Here we're looking for the share of Pt replaced by V that gives PtS2 (CdI2 type) a lattice parameter a of 3.5274 Å, within 0.0030 Å. The calculations are done with r2SCAN+D3(BJ) in the unnamed code. Keep in mind that the choices are 0, 11.11, 16.67 and 25 %. We can't do a run at any other setting.

We start at 11.11 % and get 3.5414 Å. That's too high, and from one run we can't tell which way to go, so we try 0 %. It gives 3.5516 Å. From a straight line through the last two runs, the target should be around 26.4 %. We run at 25 %, the nearest available setting, and get 3.5194 Å. A linear estimate based on the last two runs says about 18.8 %. The nearest setting we have is 16.67 %, giving 3.5336 Å. The target of 3.5274 Å lies between the results for 16.67 % and 25 %, which are neighbouring settings, but neither one is within the tolerance. The closer of the two is 16.67 %, at 3.5336 Å. A straight line between the two results would hit the target at about 20.3 %.